## Which of the crystals that contain lanthanum has the wanted density of states near the Fermi level

Which of 8 crystals that contain lanthanum has a density of states near the Fermi level of 0.39 states/eV per atom, within 0.01 states/eV per atom? We calculate the density of states near the Fermi level for one candidate at a time, using PBEsol in the unnamed plane-wave code.

The volume per atom of each candidate has been calculated before. These results are collected below.

| candidate | structure | volume per atom (Å³) |
|---|---|---|
| LaCd2Ru2B | P4/mmm | 17.91 |
| LaTe | rock salt | 32.63 |
| La2ScFeO6 | P4/mmm | 11.95 |
| LaGa | Cmcm | 26.50 |
| LaAlGa | P-6m2 | 23.78 |
| LaB3C3 | R3m | 9.80 |
| LaI | NiAs type | 31.30 |
| LaH | NiAs type | 17.21 |

We can make use of earlier results for crystals that contain lanthanum. In those, the volume per atom and the density of states near the Fermi level mostly rise together, so a larger volume per atom points to a higher density of states near the Fermi level. Our first calculation is for LaI. The density of states near the Fermi level is 0.56 states/eV per atom. That is too high, so next we pick a crystal with a smaller volume per atom: LaAlGa, at 23.78 Å³. It gives 0.65 states/eV per atom. For LaAlGa the value went the wrong way, although the rule of thumb said otherwise. The volume per atom alone does not decide the outcome, and we continue. We are above the target, so the next crystal should have a smaller volume per atom. La2ScFeO6 fits, with 11.95 Å³, and gives 0.39 states/eV per atom. We are now within the tolerance, so this is the crystal the search was meant to find.